### Finding the biaxial strain in the (010) plane that gives WMoN2 (Cc) a chosen volume per atom

I tried to determine the biaxial strain in the (010) plane at which WMoN2 (Cc) reaches a volume per atom of 10.004 Å³, allowing a deviation of 0.009 Å³. All runs were done with PBEsol in GPAW. The settings available to me were 0, +0.5, +1 and +1.5 %, and no others.

At 0 %, where I began, the value came out as 9.894 Å³.

Because stretching a crystal usually gives it more volume, and my value was too low, I tried +1 % next and obtained 10.009 Å³. The result is within the tolerance, which ended the search after two runs.